The question now is at which pressure the effective hole mass of CO2 (Cmce) reaches 2.71 mₑ, to within 0.02 mₑ. I answer it with r2SCAN calculations in Quantum ESPRESSO. Before these calculations, the structures had been relaxed with another method, namely r2SCAN+rVV10. For this question I work with the settings 0, 0.5, 1 and 2 GPa only, because those are the ones at which a run can be done.

My first calculation is at 1 GPa. It gives 2.47 mₑ. So far the result is too low, but one point alone does not show the direction. At 2 GPa I obtain 2.33 mₑ.

Since the last step took me further from the target, I go to 0.5 GPa on the other side. There I get 2.57 mₑ. A linear estimate based on the last two runs points to about -0.38 GPa. At 0 GPa, the nearest available setting, the result is 2.70 mₑ. That meets the target 2.71 mₑ within the tolerance, and I stop.